**Tuning the density of AlPd (CsCl type) through the pressure**

At what pressure does the density of AlPd (CsCl type) reach 7.99 g/cm³, within 0.04 g/cm³? Calculations with rSCAN in GPAW 26.7.0 answer the question. The calculations could be run only at 0, 5, 10 and 20 GPa.

The first run, at 20 GPa, gives 8.55 g/cm³. The value stands too high at this point. Because pressure raises the density, the right move is clear. The search goes to 10 GPa. There it finds 8.19 g/cm³.

A straight line through the last two runs reaches the target at about 4.4 GPa. The nearest available setting is 5 GPa, which gives 7.99 g/cm³. That counts as a match for 7.99 g/cm³. The search stops after three runs.